Search for a given band gap among crystals that contain arsenic

Which of 8 crystals that contain arsenic has a band gap of 1.580 eV, within 0.060 eV? Candidates are calculated one after another with r2SCAN in VASP. The crystal structures had been relaxed with PBEsol before these calculations. Known values of mean atomic mass for all candidates are listed below.

| candidate | mean atomic mass (u) |
|---|---|
| Al2Ga2SbAsP2 (C2) | 56.5 |
| CuAs2O4 (P4_2/mbc) | 39.6 |
| AlInAsP (Pmm2) | 61.9 |
| AgAsPI (Pmm2) | 85.2 |
| GaInBiAs (Pmm2) | 117.1 |
| Al3AsP2 (Imm2) | 36.3 |
| Fe2As (P4/nmm) | 62.2 |
| B3SbAs2 (P3m1) | 50.7 |

In earlier results for crystals that contain arsenic, crystals whose mean atomic mass is higher mostly had a smaller band gap. The search follows this rule within the family.

A first calculation, for GaInBiAs, yields 0.000 eV. Since the result falls short of the target, Fe2As follows, its mean atomic mass being lower at 62.2 u. The result is 0.000 eV. With the result too low, Al3AsP2 is chosen for its lower mean atomic mass of 36.3 u. It returns 1.792 eV. Joining the two latest results by a straight line points to a mean atomic mass of roughly 39.4 u. CuAs2O4, with 39.6 u, is nearest among those left and yields 1.594 eV. Here the crystal that was looked for is found, and no further candidates are needed.